In this section I look for the number of layers that brings the band gap of WS2 (P6_3/mmc) to 1.336 eV, within 0.040 eV, with calculations done in VASP 6.6.1 at the r2SCAN level. The geometries were not relaxed as part of these calculations, but had been relaxed beforehand with rev-vdW-DF2. Only the settings 1, 2, 3 and 5 layers were available for the runs.

I started with a run at 5 layers, which gives 1.231 eV. A value below the target was obtained in the first run, which used a setting at one end of the range. The search is therefore continued on the one remaining side, with 3 layers. The result is 1.363 eV. This value is sufficiently close to the target, and so no further runs were needed.